A search over crystals of space group Cm for a given longitudinal speed of sound

We want to find, among 11 crystals of space group Cm, one with a longitudinal speed of sound of 4.276 km/s, give or take 0.100 km/s. I calculate the longitudinal speed of sound with PET-OMat-S in UPET for one candidate after the other.

The table below lists the mean nearest-neighbour distance for each candidate, taken from earlier calculations.

```
candidate    mean nearest-neighbour distance (Å)
GaIn2AsP2                                  2.499
Mg3Be2CdTe6                                2.612
TaNbBi2                                    2.882
In4SbAsP2                                  2.631
Si3GeSn4                                   2.526
Al4Co3                                     2.416
Al3Ga2As2N3                                2.128
ZrHf2TiN4                                  2.220
Al6Sb3AsP2                                 2.483
Al2In3SbAs4                                2.582
HfGeSn2N4                                  1.999
```

The choice was guided by earlier results for crystals of space group Cm, where those with a larger mean nearest-neighbour distance mostly had a lower longitudinal speed of sound.

Starting with ZrHf2TiN4, the result was 6.502 km/s. Since the result is above the target, I moved to a larger mean nearest-neighbour distance and took TaNbBi2 (2.882 Å), which gave 3.514 km/s. Drawing a straight line through the last two results, the target should lie near a mean nearest-neighbour distance of 2.713 Å. The closest remaining candidate is In4SbAsP2 (2.631 Å), which gave 4.006 km/s. A straight line through the last two results puts the target at a mean nearest-neighbour distance of about 2.493 Å. Of the candidates left, GaIn2AsP2 comes nearest, at 2.499 Å, and it gave 4.608 km/s. The linear estimate from the last two results is a mean nearest-neighbour distance of about 2.572 Å. The remaining candidate nearest to that is Al2In3SbAs4, at 2.582 Å, and it gave 4.304 km/s. Since that is close enough to 4.276 km/s, this crystal is the one the search was meant to find, and the search ends after five runs.